### Setting the volume per atom of Zn3SeS2 (P3m1) through adjustment of the biaxial strain in the (0001) plane

Using LAMMPS 22 Jul 2025 with Stillinger-Weber, a series of runs is made to locate the biaxial strain in the (0001) plane at which the volume per atom of Zn3SeS2 (P3m1) matches 21.019 Å³ to within 0.030 Å³. Calculations can be run only at the following settings: -1, 0, +1 and +2 %.

The first run, at -1 %, gives 20.597 Å³. The value so far is too low. Since stretching a crystal usually gives it more volume, the next setting lies on the side this indicates, and 0 % gives 20.814 Å³. Fitting a straight line to the last two results puts the target at roughly +0.9 %. The closest setting that can be used is +1 %, and it gives 21.034 Å³. This is within tolerance of the target, so the search ends here.